Using PBEsol in the unnamed code, we search for the thickness of a film with (111) faces that brings the work function of TiCo3 (Cu3Au type) to 4.666 eV, accepting any result within 0.010 eV. We can run the calculation at 4.1, 6.1, 8.2 and 10.2 Å, but not at settings between these values.

At 8.2 Å, the starting point, the result is 4.927 eV. Too high, and with one run we do not know in which direction to change the setting. The second run, at 10.2 Å, gives 4.958 eV.

The direction was wrong. On the other side, at 6.1 Å, the result is 4.906 eV. The change went the right way but fell short. Moving on to 4.1 Å gives 4.660 eV. That meets the target of 4.666 eV within the tolerance, which ends the search after four runs.